This search fixes the share of Al replaced by Pb for which AlIr (CsCl type) reaches a distance to the site's neighbours of 2.6881 Å, give or take 0.0040 Å. Calculations: r2SCAN, VASP 6.6.1. The setup allows runs at 0, 3.12, 6.25 and 12.5 % and at no other settings.

The run at 12.5 % gives 2.7132 Å.
The value from the first run, at an end of the range, is too high. The search therefore continues on the remaining side with 6.25 %, and the result is 2.6984 Å.
The linear estimate from the last two runs points to 1.9 %. We run at 3.12 %, the closest setting we have, and get 2.6886 Å.
That is within the tolerance. The search takes three runs in total.